Goal: a lattice parameter b of 5.2503 Å (tolerance 0.0400 Å) for SnO2 (Pbcn), by adjusting the share of Sn replaced by Si. Method: SevenNet-0+D3(BJ) in SevenNet 0.13.0. The available settings are limited to 0, 25, 75 and 100 %, and I have no runs at any other value.

At 25 %, the first result was 5.6171 Å. The value is above the target. To find the direction, I tried 100 %, which gave 5.0560 Å. From a straight line through the last two runs I expected the target near 74 %. The run at 75 %, the nearest setting, gave 5.2278 Å. At 75 % I obtained 5.2278 Å, which meets the target. In total I needed three runs.

The table below lists all runs described above in the order in which I made them.

| share replaced (%) | b (Å) |
|---|---|
| 25 | 5.6171 |
| 100 | 5.0560 |
| 75 | 5.2278 |